Here the task is to find which pressure gives GaIn3Te4 (I422) a mean nearest-neighbour distance of 3.0195 Å, within 0.0010 Å, and MACE-MPA-0 calculations in MACE do the work. Now, runs can be done at 0, 0.5, 1 and 1.5 GPa, but not at any other setting.

Our opening run at 1.5 GPa yields 3.0104 Å. What we have so far is too low. Physics helps here: pressure usually brings the atoms closer together. Following that, the next setting is 0.5 GPa, and it gives 3.0290 Å.

The linear estimate from the last two runs is about 1.01 GPa. We take 1 GPa, as close as we can get, which gives 3.0193 Å. So we have hit the target of 3.0195 Å within the tolerance, and it took three runs in total.

The following table lists each of these runs, from the first one to the last.

```
pressure (GPa),mean nearest-neighbour distance (Å)
1.5,3.0104
0.5,3.0290
1,3.0193
```